Here the task is to find, among 14 crystals that contain lutetium, a crystal with a transverse speed of sound of 2.18 km/s, within 0.08 km/s. The transverse speed of sound is calculated in UPET with PET-MAD-S 1.6, candidate by candidate.

Earlier calculations give the volume per atom of each candidate, as listed below.

```
candidate,volume per atom (Å³)
Lu4AlGaIn4N10 (Pm),12.022
Lu4AsPSe3 (P-6m2),25.670
LuCuPF (R3m),15.139
LuAg (CsCl type),21.838
LuYZnOs (F-43m),19.917
Lu4Bi3P (Pm-3m),27.099
Sr2LuVO6 (P4/mmm),13.121
LuScInN3 (I4mm),12.377
Lu4PN3 (Pm-3m),15.272
LuYAgOs (F-43m),20.689
LuAgSeS (I4_1md),22.161
LuAlIn2 (P4/mmm),21.637
Na3LuF6 (P2_1/c),13.507
LaLuF6 (P2/m),15.714
```

Since earlier results for crystals that contain lutetium mostly pair a larger volume per atom with a lower transverse speed of sound, the candidates are chosen accordingly.

The calculation for the first candidate, Lu4Bi3P, yields 1.92 km/s.

Too low a result calls for a smaller volume per atom. The choice falls on Lu4AsPSe3, whose volume per atom is 25.670 Å³, and it gives 1.64 km/s.

The rule of thumb fails for Lu4AsPSe3, whose result lies further from the target. Other things besides the volume per atom matter, and the search continues. Since the value is too low, LuAgSeS is chosen next for its smaller volume per atom of 22.161 Å³. It yields 1.98 km/s.

The last two results, joined by a straight line, point to a volume per atom of about 20.097 Å³. The next candidate is LuYZnOs, whose volume per atom of 19.917 Å³ comes closest, and it gives 1.81 km/s.

Against the rule of thumb, LuYZnOs moved the value away from the target. The volume per atom alone does not decide the result, and the search continues. To raise the value, a crystal with a smaller volume per atom is needed. LaLuF6, with 15.714 Å³, gives 2.22 km/s.

After five runs, LaLuF6 is found to meet the target, with 2.22 km/s.